Which of the crystals that contain chromium has the wanted net spin moment per atom

11 crystals that contain chromium. Looking for a net spin moment per atom of 1.977 μB (within 0.050 μB). One calculation per candidate, PBE in Quantum ESPRESSO.

Known from earlier runs: the mean nearest-neighbour distance of each candidate. See the table.

| candidate | mean nearest-neighbour distance (Å) |
|---|---|
| Cr3S4 (C2/m) | 2.400 |
| Ti4CrN5 (R-3m) | 2.106 |
| CrSbPO (P4/nmm) | 2.310 |
| CrSe (zinc blende) | 2.515 |
| ZnCrInFe (P4mm) | 2.660 |
| TaCrN2 (Imm2) | 2.121 |
| Mg2CrO4 (I4/mmm) | 1.886 |
| Mn3CrO8 (C2/m) | 1.889 |
| CrAl3O6 (R3) | 1.889 |
| Cr4AlCuS8 (F-43m) | 2.320 |
| MgCr4O8 (F-43m) | 1.949 |

We pick using a trend seen before in crystals that contain chromium. Those with a larger mean nearest-neighbour distance mostly have a larger net spin moment per atom. The trend is not assumed beyond crystals that contain chromium.

MgCr4O8 first. Result: 0.769 μB.

This is below the target, so a crystal with a larger mean nearest-neighbour distance is next: CrSe, with 2.515 Å. It gives 2.000 μB.

So this crystal meets the target of 1.977 μB. Search finished after two runs.